## Searching among crystals that contain lead for a crystal with a prescribed transverse speed of sound

Which of 9 crystals that contain lead has a transverse speed of sound of 2.242 km/s, to within 0.060 km/s? To answer this, the transverse speed of sound is calculated candidate by candidate with PET-MAD-S 1.6, using UPET 0.3.1. The table below gives, for each candidate, the volume per atom obtained in earlier calculations.

```
candidate,volume per atom (Å³)
Nb6AlPb (Pm-3),18.439
CdPbS2 (R-3m),23.268
AuPdPb8 (C222),28.846
BaAlPb (P-6m2),33.823
MgPbAsP (R3m),27.941
Si5Ge3PbC3 (Cm),16.638
LiPb (CsCl type),22.278
CdSnPbSe3 (P3m1),26.562
Zn3CdHgPbSe6 (Cm),26.175
```

The choice of candidate follows a trend seen in earlier results for crystals that contain lead: where the volume per atom is larger, the transverse speed of sound is mostly lower.

The calculation for AuPdPb8, the first candidate, yields 0.942 km/s. This is too low, so the next candidate should have a smaller volume per atom. We choose Nb6AlPb, whose volume per atom is 18.439 Å³, and obtain 2.633 km/s. From the last two results on a straight line, the target lies at about 20.845 Å³ in volume per atom. The run on LiPb (22.278 Å³) gives 1.133 km/s. The search ends here without a match. Judging from the results so far and the rule that guided the selection, the sought crystal should have a volume per atom between 18.439 Å³ and 22.278 Å³, yet none of the untried candidates falls within that interval. The closest result was that of Nb6AlPb, with 2.633 km/s.